Search of crystals that contain silicon for a set value of minimum direct gap

This section records a search among 11 crystals that contain silicon for one with a minimum direct gap of 1.15 eV, with a tolerance of 0.20 eV. Candidates are calculated one after another with r2SCAN+D3(BJ) using the unnamed code. Previous calculations give the volume per atom for each of the candidates. These values are set out in the table that follows.

```
candidate,volume per atom (Å³)
Cd2SiSnO6 (R3),11.501
La2MgSiO6 (R-3),10.937
Zn2SiO4 (Pbam),8.993
MoSiSn (P3_212),16.172
SiO2 (rutile),7.732
Cd2SiGeN4 (I-4),12.256
HfSiO4 (I4_1/amd),10.712
SnSiO4 (Cmmm),9.783
ScSiTe3 (P-31m),30.485
Si3N4 (P6_3/m),10.321
Y2Si2O7 (C2/m),12.934
```

The choice is guided by earlier results for crystals that contain silicon: within that group, those with a larger volume per atom mostly show a smaller minimum direct gap.

The search starts with Y2Si2O7, which gives 5.48 eV. Too high, so the search moves to a larger volume per atom. ScSiTe3, at 30.485 Å³, yields 1.20 eV. This is the crystal sought, as its value is close enough to 1.15 eV.